Using VASP 6.6.1 with PBE0, we screen 9 crystals of space group I-4 one by one for a band gap of 3.7 eV within 0.1 eV. Structures were relaxed beforehand with PBEsol.

Known values of mean atomic mass for all candidates are given below.

```
candidate   mean atomic mass (u)
Ga2AgAuS4                  71.57
SnSiO4                     35.13
AlInCu2Te4                 97.41
AlGaCu2Te4                 91.77
AlPO4                      20.33
Sc2AlGaN4                  30.33
LaScAlBiO6                 51.58
In2CdSe4                   93.99
Al2CuAgSe4                 67.66
```

Earlier results show that crystals of space group I-4 with a higher mean atomic mass mostly have a smaller band gap. The selection follows this trend.

We start with AlInCu2Te4, whose band gap comes out as 2.0 eV. Too low. A lower mean atomic mass is needed, so Ga2AgAuS4 (mean atomic mass 71.57 u) is calculated, giving 2.1 eV. The value is too low. LaScAlBiO6, with a lower mean atomic mass (51.58 u), gives 4.2 eV. The value is too high. Al2CuAgSe4, with a higher mean atomic mass (67.66 u), gives 2.9 eV. The search ends without a match. The results so far and the guiding rule place the wanted mean atomic mass between 51.58 u and 67.66 u, but no untried candidate falls in this interval. The closest result is that of LaScAlBiO6, at 4.2 eV.